MACE-MPA-0 calculations in MACE are used to find the pressure at which the mean nearest-neighbour distance of Cd2AsI (P-6m2) equals 2.925 Å to within 0.004 Å. Runs are available at 0, 0.5, 1 and 2 GPa and at no other settings.

The search opens with a run at 0 GPa, which gives 2.958 Å.

The value obtained so far is too high. Since pressure usually brings the atoms closer together, the next run uses 1 GPa, which gives 2.936 Å.

The last step did not go far enough, although its direction was right. A run further along, at 2 GPa, yields 2.916 Å.

We therefore have to stop without a setting that meets the target. The results for 1 GPa and 2 GPa bracket the target of 2.925 Å, but both miss the tolerance. 2 GPa comes closest, giving 2.916 Å. A straight line between the two results crosses the target at about 1.55 GPa.